## Searching films that contain indium for a crystal with a given ionisation energy

We search 14 films that contain indium for one with an ionisation energy of 4.52 eV, within 0.04 eV, and calculate the ionisation energy with PBEsol in GPAW for one candidate at a time. A relaxation with r2SCAN provides the crystal structures for these calculations.

For each candidate, the band gap is already known from earlier calculations:

```
candidate           crystal structure    film  band gap (eV)
In2SbAs(11-20)                    R3m   6.7 Å          0.344
GaIn2SbAs2(010)                    Cm   6.4 Å          0.335
AlGaInP3(010)                      Cm   3.9 Å          2.065
InAlN2(11-20)                    P3m1   8.3 Å          0.825
GaInTeS2(010)                    Imm2   7.5 Å          1.891
ZnIn2Se4(101)                   I-42m  15.3 Å          0.896
InSb(110)                 zinc blende   6.9 Å          0.268
AlInAsP(11-20)                   P3m1   4.1 Å          2.011
GaIn3P4(010)                       Cm  10.2 Å          1.381
InCl(001)                        Cmcm  15.8 Å          1.530
Ga3InSb2As2(11-20)               P3m1   8.6 Å          1.090
AlIn2Sb3(010)                    Imm2   6.8 Å          0.281
LiInO2(110)                  I4_1/amd   4.6 Å          1.022
In2AsN(100)                    Pmn2_1   7.8 Å          0.785
```

For films that contain indium, earlier results show that the ionisation energy mostly rises with the band gap, with a larger band gap giving a higher ionisation energy. This steers the search.

1. First we calculate ZnIn2Se4(101) and obtain 5.64 eV.
2. We are above the target and move to a smaller band gap: InSb(110), at 0.268 eV, yields 4.54 eV.

The result identifies this crystal as the one sought, which completes the search.